**Matching a wanted formation energy within a set of crystals of space group Immm**

We want to find, among 14 crystals of space group Immm, a crystal whose formation energy is -1.3145 eV/atom, allowing 0.0900 eV/atom. The formation energy is calculated for one candidate after another with PBEsol in VASP 6.6.1. Earlier calculations give the mean nearest-neighbour distance of each candidate, as listed below.

| candidate | mean nearest-neighbour distance (Å) |
|---|---|
| Ti2NbVO8 | 1.9581 |
| CrGe2S3 | 2.5452 |
| Y2Al3N5 | 2.1253 |
| MoSn3O8 | 2.0188 |
| TaPd2 | 2.7615 |
| Co2PtSi6 | 2.3239 |
| TiV3O8 | 1.9077 |
| Ti4NbN5 | 2.1042 |
| LaSc2S3 | 2.6111 |
| Ta2VN3 | 2.1232 |
| Ti2MoSnO8 | 1.9795 |
| Zn3Se2S | 2.5524 |
| Sc3Ti2N3O4 | 1.9613 |
| Co2PtGe6 | 2.4444 |

In earlier results for crystals of space group Immm, the mean nearest-neighbour distance and the formation energy mostly rise together: a larger mean nearest-neighbour distance tends to come with a higher formation energy. This informs which candidate we take. The first candidate is Zn3Se2S, and its formation energy comes out as -0.4468 eV/atom. Too high. The next candidate, Co2PtSi6, has a smaller mean nearest-neighbour distance of 2.3239 Å and gives -0.5691 eV/atom. The result exceeds the target. Next comes Ti4NbN5, with a smaller mean nearest-neighbour distance of 2.1042 Å, and it gives -1.8098 eV/atom. Treating the last two results as lying on a straight line, we expect the target near a mean nearest-neighbour distance of 2.1919 Å. We take Y2Al3N5, whose mean nearest-neighbour distance of 2.1253 Å is closest, and get -1.2688 eV/atom. With this crystal the target of -1.3145 eV/atom is met, and the search ends after four runs.